**A search among crystals that contain selenium for a target effective electron mass**

Which of 11 crystals that contain selenium has an effective electron mass of 0.16 mₑ, within a tolerance of 0.02 mₑ? To answer this, the effective electron mass of individual candidates is calculated in turn with PBE in VASP.

The following table lists the band gap of the candidates, taken from earlier calculations.

| candidate | structure | band gap (eV) |
|---|---|---|
| K8Se3S | Pm-3m | 2.121 |
| Ba2SeO | P3m1 | 1.936 |
| MgCd2HgSe4 | Pmm2 | 0.456 |
| Zn4Te2SeS | Pmm2 | 0.866 |
| Mg2SnSe3 | P-3m1 | 0.656 |
| Pb4Te2SeS | C2 | 0.600 |
| Ba4SeO3 | Pm-3m | 1.908 |
| KSbSe2 | P2/c | 1.129 |
| Mg4ZnSe5 | C2/m | 1.005 |
| LiGaSe2 | Ama2 | 0.376 |
| NbAg3Se4 | P-43m | 1.383 |

The choice of candidates draws on earlier results for crystals that contain selenium, which indicate that a larger band gap mostly goes together with a larger effective electron mass.

The first candidate is MgCd2HgSe4, with an effective electron mass of 0.06 mₑ. The result is below the target, which points to a crystal with a larger band gap. For Mg2SnSe3, with a band gap of 0.656 eV, the value obtained is 0.26 mₑ. A straight line through the last two results places the target at a band gap of about 0.556 eV. Of the remaining candidates, Pb4Te2SeS comes nearest, with 0.600 eV, and it gives 0.18 mₑ. The deviation from the target lies within the tolerance. This crystal is accordingly the one sought, found after three runs.